Find which of 8 crystals that contain calcium has a minimum direct gap within 0.030 eV of 3.664 eV. Each candidate is calculated in turn, using HLE17 in VASP 6.6.1. The geometries used here come from relaxations with r2SCAN.

The table gives the known mean atomic mass of each candidate.

\begin{tabular}{lrr}
\hline
candidate & structure & mean atomic mass (u) \\
\hline
Sr2CaSe3 & P-3m1 & 75 \\
Sr2CaTe3 & P-3m1 & 100 \\
Ca2MgTe3 & P-3m1 & 81 \\
Sr2CaS3 & P-3m1 & 52 \\
Ca2MgSe3 & P-3m1 & 57 \\
Ca2MgS3 & P-3m1 & 33 \\
CaCN2 & P6\_3/mmc & 20 \\
Ca6GeO8 & Fm-3m & 29 \\
\hline
\end{tabular}

Among crystals that contain calcium, a higher mean atomic mass has mostly gone with a smaller minimum direct gap in earlier results, and we use this to choose.

1. Starting with Ca6GeO8, the calculated minimum direct gap is 3.911 eV.
2. The result is too high, so a crystal with a higher mean atomic mass comes next: Ca2MgS3, with a mean atomic mass of 33 u. It gives 4.056 eV.
3. The result for Ca2MgS3 moved away from the target, against the rule of thumb, so the mean atomic mass is not all that counts. The search continues. Since the value exceeds the target, we choose a higher mean atomic mass: Sr2CaS3 (52 u), which gives 3.887 eV.
4. A straight line through the last two results puts the target at a mean atomic mass of about 77 u. Of those left, Sr2CaSe3 is nearest (75 u) and gives 3.646 eV.

That is close enough to the target, so this crystal is the answer.